This search asks which of 13 crystals that contain scandium has a formation energy of -0.363 eV/atom, within 0.080 eV/atom. We calculate the formation energy with PBEsol in VASP, one candidate at a time. Earlier calculations supply these values of the volume per atom for the candidates:

| candidate | volume per atom (Å³) |
|---|---|
| Sc3NiPt2 (P-3m1) | 16.7 |
| CsScNb2O7 (P4/mmm) | 14.8 |
| NaScTi2O6 (P4/mmm) | 11.0 |
| ScSi (Cmcm) | 17.7 |
| Eu2Sc2As2C (P-6m2) | 23.1 |
| ScBiO3 (Pnma) | 12.9 |
| CsLuScAsC (P4_2mc) | 30.3 |
| Sc2CF2 (P-3m1) | 12.7 |
| ScI3O9 (P6_3) | 15.2 |
| Sc2AsN (Cm) | 18.9 |
| ScCuS2 (P3m1) | 17.6 |
| ScZrBC2 (Cmcm) | 11.6 |
| ScSe (rock salt) | 19.7 |

Among crystals that contain scandium, a larger volume per atom mostly goes with a higher formation energy, according to earlier results. The search uses this to pick candidates.

The first candidate is Eu2Sc2As2C, with a formation energy of -0.589 eV/atom.

Since the value is too low, we move to a larger volume per atom and calculate CsLuScAsC (30.3 Å³), which yields -0.389 eV/atom.

This crystal reaches the target of -0.363 eV/atom within the tolerance, and the search stops.